We sought the biaxial strain in the (110) plane at which the electronic permittivity of GaAlP2 (P-4m2) reached 9.629 to within 0.010, using PBEsol calculations in VASP. Runs were possible only at -1.2, 0, +1.2 and +2.4 %.

The search began at 0 %, with a result of 9.466. The result fell short of the target. To find the direction, a second run followed at +2.4 %, which gave 9.629. It was within the tolerance, so the search stopped there.